Out of 10 crystals that contain cobalt, the goal is one with a mean nearest-neighbour distance of 2.56 Å, within 0.01 Å. Candidates are calculated one after another with MACE-MPA-0 in MACE 0.3.16. The mean atomic mass of each candidate, known in advance, is listed here.

```
candidate,structure,mean atomic mass (u)
CoIr5Si2Ge,Pm,127.6
Co2Ni4PtIrSi8,Cm,60.3
Co5NiSi3,Amm2,48.6
Co7SiGe,P3m1,57.0
La3Al2CoO9,P4/mmm,44.9
Fe3Co3NiPd2,P31m,68.4
Co3Ru,Cmmm,69.5
AlCoRu,I4mm,62.3
Co2Ni4Pd,R-3m,65.6
ZnCo2Ge,Heusler,64.0
```

Among crystals that contain cobalt, a higher mean atomic mass has mostly gone together with a larger mean nearest-neighbour distance in earlier results, and we can use that to pick candidates.

For Co2Ni4Pd, the first one tried, the mean nearest-neighbour distance is 2.48 Å. That is too low, so the next candidate should have a higher mean atomic mass: Co3Ru, with 69.5 u. It gives 2.55 Å. So this crystal is the one, found after two runs.